**Matching a wanted formation energy across crystals of space group P4mm that contain platinum**

The task is to find, among 10 crystals of space group P4mm that contain platinum, a crystal whose formation energy is −0.08 eV/atom within 0.02 eV/atom. Each candidate is calculated in turn with PBEsol, using Quantum ESPRESSO. Earlier calculations give the volume per atom of each candidate:

| candidate | volume per atom (Å³) |
|---|---|
| PdPtGe2 | 15.53 |
| Pt2SiGe | 14.99 |
| MnNi3Pt4 | 13.10 |
| LaYPt4Pb4 | 23.67 |
| ZnCo3PdPt3 | 13.11 |
| MnFeNiPt | 12.55 |
| LaYPt4Si4 | 17.35 |
| CoPtSiGe | 13.35 |
| FeNi3Pt4 | 13.01 |
| Ni3Pt2Ru3 | 12.70 |

Guide for the search: in earlier results for crystals of space group P4mm that contain platinum, a larger volume per atom mostly came with a lower formation energy.

1. We start with MnNi3Pt4 and obtain −0.12 eV/atom.
2. Below the target: the next choice is Ni3Pt2Ru3, with a smaller volume per atom of 12.70 Å³, giving 0.02 eV/atom.
3. Too high, so we move to a larger volume per atom. For FeNi3Pt4, with 13.01 Å³, the result is −0.09 eV/atom.

That meets the tolerance. The search ends here after three runs.